Crystals that contain gallium: selection by band gap

This search covers 16 crystals that contain gallium. The target is a band gap of 2.3 eV, within 0.1 eV, calculated with HSE06 in VASP 6.6.1 for one candidate at a time. Each candidate's mean atomic mass is known beforehand and given in the table.

| candidate | structure | mean atomic mass (u) |
|---|---|---|
| GaAl3As4 | Pmm2 | 56.3 |
| GaInP2 | P-4m2 | 61.6 |
| GaSe | P6_3/mmc | 74.3 |
| GaAs | CsCl type | 72.3 |
| GaAs | rock salt | 72.3 |
| GaAlAs2 | P4/mmm | 61.6 |
| Ga3BAs4 | Amm2 | 65.0 |
| AlGa3P4 | Amm2 | 45.0 |
| GaN | zinc blende | 41.9 |
| Ga3SbAs2 | Imm2 | 80.1 |
| GaAl3As4 | Amm2 | 56.3 |
| GaN | P6_3/mmc | 41.9 |
| GaBAs2 | I-42d | 57.6 |
| GaAs | P4/mmm | 72.3 |
| GaN | wurtzite | 41.9 |
| Al2GaP3 | Imm2 | 36.1 |

Among crystals that contain gallium, a higher mean atomic mass has in earlier results mostly gone with a smaller band gap. The search makes use of this.

For the first candidate, Ga3BAs4, the band gap is found to be 0.9 eV. As the value is below the target, GaN (zinc blende) is tried next, having a lower mean atomic mass (41.9 u). It yields 3.0 eV. The last two results, joined by a straight line, point to a mean atomic mass near 49.6 u. The closest remaining candidate, AlGa3P4 (45.0 u), gives 2.3 eV. The crystal therefore meets the requirement, and the search stops after three runs.